**Screening crystals of space group P2_1/m by formation energy**

The search covers 11 crystals of space group P2_1/m and looks for a formation energy of -0.9208 eV/atom ± 0.0500 eV/atom. Each candidate gets its own LDA calculation in SIESTA. The mean nearest-neighbour distance of each candidate is known from earlier calculations and appears below.

```
candidate  mean nearest-neighbour distance (Å)
MgSb2                                    2.923
In2SeS                                   2.601
TiMoTe4                                  2.720
MgSnO2                                   2.032
ZrTe2S                                   2.706
SnPb2O3                                  2.254
Ti2CuRu                                  2.472
Ni6MoSn                                  2.462
HfTiB2                                   2.114
AgBiO2                                   2.079
ZrTe3                                    2.903
```

Earlier results for crystals of space group P2_1/m show a trend: the mean nearest-neighbour distances and formation energies mostly rise together. This trend steers the choice of the next candidate.

The first calculation treats Ti2CuRu and yields -0.2125 eV/atom. That is too high, so the next candidate has a smaller mean nearest-neighbour distance: HfTiB2, at 2.114 Å. It gives -0.8452 eV/atom. From a straight line through the last two points, the target falls at a mean nearest-neighbour distance of about 2.071 Å. We take AgBiO2 (2.079 Å), the nearest one left, and get -0.9440 eV/atom. This crystal meets the target of -0.9208 eV/atom. The search ends after three runs.